I want to find, among 12 crystals that contain boron, one with a Debye temperature of 374 K, within 30 K. I compute the candidates one after another with PBEsol in the unnamed plane-wave code.

I use the known mean atomic mass of each candidate, given in this table:

| candidate | structure | mean atomic mass (u) |
|---|---|---|
| LaB6 | Pm-3m | 29.1 |
| Al4GaB7N12 | P3m1 | 17.6 |
| AlB3As2P2 | R3m | 33.9 |
| B2PN | Cm | 16.7 |
| ZrVB2 | P4/mmm | 40.9 |
| AlInBAs3 | Cm | 62.9 |
| AgBF4 | Cmcm | 32.4 |
| Ga4B2Sb3As3 | P3m1 | 74.2 |
| LaRu3B2 | P6/mmm | 77.3 |
| Ca3LiMgB3N6 | R-3m | 19.1 |
| LiAgB2Se4 | I-4 | 56.5 |
| Sc3Al3GaIn4BN12 | P3 | 38.5 |

Guide for the search: among crystals that contain boron, earlier results show that a higher mean atomic mass mostly comes with a lower Debye temperature. I begin with Ga4B2Sb3As3 and obtain a Debye temperature of 285 K. Too low. The next candidate has a lower mean atomic mass: AlInBAs3 (62.9 u). The result is 359 K. That matches the target of 374 K within the tolerance, and I stop after two runs.